We seek a crystal among 11 indium-doped crystals with a substitution energy of 1.63 eV, within 0.05 eV. The substitution energy is computed for one candidate at a time. The calculations use PBE in GPAW. The distance to the site's neighbours of every candidate is known from earlier calculations. It is shown below.

```
candidate   crystal structure                                                                defect  mean distance to neighbours (Å)
Si3Ge                     R3m  In-doped, +1.5% biaxial strain in the (0001) plane, cell of 28 atoms                             2.59
Zn2Hg2SeS3               P3m1                                            In-doped, cell of 48 atoms                             2.64
Cr2CuSe4               spinel                                            In-doped, cell of 28 atoms                             2.59
TaSiC2                 P6_3mc                                            In-doped, cell of 32 atoms                             2.19
SnSe                rock salt                                            In-doped, cell of 32 atoms                             3.03
Ti2SiGe                  Pmmm                                            In-doped, cell of 32 atoms                             2.89
TiPtGe           half-Heusler                                            In-doped, cell of 24 atoms                             2.68
Ge2SnTe3                   Cm                                            In-doped, cell of 24 atoms                             3.18
ZnCd3Se2S2                 Pm                                            In-doped, cell of 32 atoms                             2.66
Si13Ge3                    Cm                                            In-doped, cell of 32 atoms                             2.55
Al3Ga2                   C2/m                                            In-doped, cell of 30 atoms                             3.00
```

For indium-doped crystals, distances to the site's neighbours and substitution energies mostly move in opposite directions in earlier results. So a larger distance to the site's neighbours points to a lower substitution energy. The choice follows this rule.

We start with In-doped TiPtGe. The result is 1.19 eV.

This is too low. So a crystal with a smaller distance to the site's neighbours comes next. That is In-doped Si13Ge3, with a distance to the site's neighbours of 2.55 Å. It gives 1.25 eV.

The result lies below the target. So we move to a smaller distance to the site's neighbours. In-doped TaSiC2, with 2.19 Å, gives 1.65 eV.

This crystal meets the target of 1.63 eV. The search stops here.